## Exercise: searching crystals that contain tungsten for a wanted density

We have 8 crystals that contain tungsten. We look for one with a density of 9.97 g/cm³, within 0.20 g/cm³. Each candidate is calculated separately with MACE-MPA-0, using MACE. For every candidate we already know the mean atomic mass. The table gives it.

| candidate | mean atomic mass (u) |
|---|---|
| NbAl5AgW2 (Fmm2) | 78.15 |
| WS2 (P2_1/c) | 82.65 |
| Sc2WN2O2 (P-6m2) | 47.68 |
| W3MoSi8 (Cmmm) | 72.68 |
| TiW3Si5 (Cm) | 82.20 |
| Ir3W (Cu3Au type) | 190.12 |
| MnWAsP (P3m1) | 86.17 |
| TaVWC3 (Imm2) | 75.29 |

Earlier results for crystals that contain tungsten show that those with a higher mean atomic mass mostly have a higher density. We use this to choose the next candidate.

First we calculate TiW3Si5. This gives 9.56 g/cm³. This is too low. So we pick a crystal with a higher mean atomic mass: MnWAsP, with 86.17 u. It gives 10.07 g/cm³. This crystal is the one we were looking for.